The question here is which pressure gives MgZnO2 (R3m) a lattice parameter a of 3.1575 Å, within 0.0030 Å. It is answered by a series of PET-MAD-S 1.6+D3(BJ) calculations in UPET. Calculations are available only at the settings 0, 2, 4, 6 and 8 GPa.

At 0 GPa, the first calculation yields 3.2143 Å.

The value so far is too high. Since pressure usually shortens the lattice parameters, the next run used 2 GPa, which gave 3.1993 Å.

A straight line through the last two runs reaches the target at about 7.6 GPa. The nearest available setting is 8 GPa, which gives 3.1591 Å.

That result is within the tolerance, and the search is complete after three runs.